Crystals of space group R-3 selected by their mean nearest-neighbour distance

One by one, 10 crystals of space group R-3 are calculated with PET-OMat-S+D3(BJ) in UPET 0.3.1, with the goal of finding a mean nearest-neighbour distance of 2.5178 Å within 0.0400 Å.

The known mean atomic mass of each candidate is shown below.

```
candidate,mean atomic mass (u)
Se,79
Cu2GeCl6,46
ScCl3,38
Al6WO12,28
SbI3,126
BiI3,147
YScB2S6,35
CrSiTe3,93
Li8ZrO6,16
LaScB2S6,40
```

Among crystals of space group R-3, a higher mean atomic mass has mostly gone together with a larger mean nearest-neighbour distance in earlier results, and the search makes use of this.

A first calculation on YScB2S6 yields 1.9787 Å. That falls short of the target, which points to a higher mean atomic mass. The next candidate is CrSiTe3 (93 u), and it yields 2.5183 Å. The search thus ends with this crystal, which matches the target of 2.5178 Å within the tolerance. In total it took two runs.